Among 14 crystals that contain tin, I wanted one with a band gap of 2.66 eV, to within 0.10 eV. The band gap was calculated with r2SCAN in VASP 6.6.1 for one candidate at a time. Earlier calculations already give the formation energy for all candidates. Here they are:

```
candidate    structure  formation energy (eV/atom)
Sn3SeS2          P-3m1                     −0.4116
MgSn2O3           Cmm2                     −1.7573
Nb3Sn            Pm-3n                     −0.2229
SrCaTiSnO6        Pmmm                     −2.9330
ScAlSnPbO6          R3                     −2.5155
Sn4Te2SeS           Pm                     −0.3204
SiSn             P-6m2                      0.1330
Cd2SiSnO6           R3                     −1.9205
Ge3SnPb3C           Cm                      0.5030
MgCdSn8Se10       P3m1                     −0.3993
LiNi3Cu3Sn        Amm2                     −0.0190
Si5Sn3           P-43m                      0.1465
CuAgHgSnSe4       Ama2                     −0.2554
MgSn2SeS2       I4/mmm                     −0.7493
```

In earlier results for crystals that contain tin, the band gap is mostly smaller when the formation energy is higher. This trend guides the choice. The search starts at SrCaTiSnO6, whose band gap is 3.31 eV. To bring the value down I chose ScAlSnPbO6, with a higher formation energy (−2.5155 eV/atom). It gives 2.81 eV. Above the target, so I went to a higher formation energy. Cd2SiSnO6 (−1.9205 eV/atom) gives 2.31 eV. After three runs, the search ends without a match. Going by the results so far and the rule I used to pick candidates, the crystal I am after should have a formation energy between −2.5155 eV/atom and −1.9205 eV/atom, but none of the untried candidates falls in that range. The closest I got was ScAlSnPbO6, at 2.81 eV.